I ask at which pressure the band gap of AlP (zinc blende) reaches 1.347 eV, within 0.005 eV, and answer this with PBEsol calculations in Quantum ESPRESSO. Calculations were feasible at 0, 1.5, 3 and 4.5 GPa and at no other setting.

I begin at 0 GPa, where I find 1.446 eV. My first result, obtained at one limit of the settings, exceeded the target. With only one direction left to explore, I ran 1.5 GPa next and obtained 1.413 eV. A straight line through the last two runs reaches the target at about 4.5 GPa. The nearest available setting is 4.5 GPa, which gives 1.350 eV. This matches the target of 1.347 eV within the tolerance, so I stopped the search after three runs.

The table below lists all runs described above, in the order in which I performed them.

\begin{tabular}{lr}
\hline
pressure (GPa) & band gap (eV) \\
\hline
0 & 1.446 \\
1.5 & 1.413 \\
4.5 & 1.350 \\
\hline
\end{tabular}